### Determination of the pressure at which SrLa2SnO6 (P2_1/c) attains a prescribed band gap

The pressure at which the band gap of SrLa2SnO6 (P2_1/c) reaches 2.070 eV, within 0.007 eV, is determined from calculations with RPBE in Quantum ESPRESSO 7.5. The geometries were not relaxed in these calculations but had been optimized earlier with PBEsol. The settings accessible to the calculations are restricted to 0, 1.5, 3 and 6 GPa.

The initial run is performed at 0 GPa and gives 2.041 eV. A value that was too low was obtained at the extreme setting used first, so that only one side of the range was left to be searched. The calculation with 3 GPa gave 2.101 eV. A straight line through the last two results reaches the target at about 1.4 GPa. The nearest available setting, 1.5 GPa, gives 2.067 eV. This is within the tolerance of the target, 2.070 eV, and the search was ended after three runs.